### Finding the biaxial strain in the (001) plane that gives LaFe4P12 (Im-3) a chosen density

At which biaxial strain in the (001) plane does the density of LaFe4P12 (Im-3) reach 4.97 g/cm³, within 0.01 g/cm³? Calculations with MACE-MPA-0 in MACE answer this. The choice is limited to 0, +0.75, +1.5 and +2.25 %, since these are the only settings at which runs can be made.

The search starts at 0 %, with a result of 5.09 g/cm³. It is known that stretching a crystal usually lowers its density. As the value obtained so far is too high, the search moves to +1.5 %, and the result there is 4.97 g/cm³. This is within the tolerance of the target, so the search ends after two runs.